The task is to find which of 13 crystals that contain aluminium has a transverse speed of sound of 2.70 km/s, within 0.09 km/s. Single-candidate runs with PET-MAD-S 1.6 in UPET 0.3.1 are used. For all candidates the mean atomic mass is available in advance, as listed below.

| candidate | mean atomic mass (u) |
|---|---|
| Ti4Al3 (P6/mmm) | 38.9 |
| AlGa2As2P (Imm2) | 57.9 |
| Al5Ga3Sb4As4 (Cm) | 70.7 |
| AlInBP3 (Cm) | 40.9 |
| Al4Cd2Se7S (R3m) | 65.5 |
| Al2GaAsN2 (I-4m2) | 37.8 |
| Al2In3Sb3As2 (R3m) | 91.4 |
| ZrAlAu (Imma) | 105.1 |
| CaAlAs (P3m1) | 47.3 |
| Al2GaIn5Sb2As6 (Pm) | 86.9 |
| Al4As3P (P-4m2) | 45.5 |
| AlN (zinc blende) | 20.5 |
| AlGa2P2N (Cm) | 40.4 |

The selection uses a trend seen in earlier results for crystals that contain aluminium: a higher mean atomic mass mostly comes with a lower transverse speed of sound. Run 1: AlN, transverse speed of sound 6.37 km/s. The result is too high. ZrAlAu, with a higher mean atomic mass of 105.1 u, follows and gives 2.69 km/s. This crystal satisfies the tolerance for the target value 2.70 km/s, which ends the search after two runs.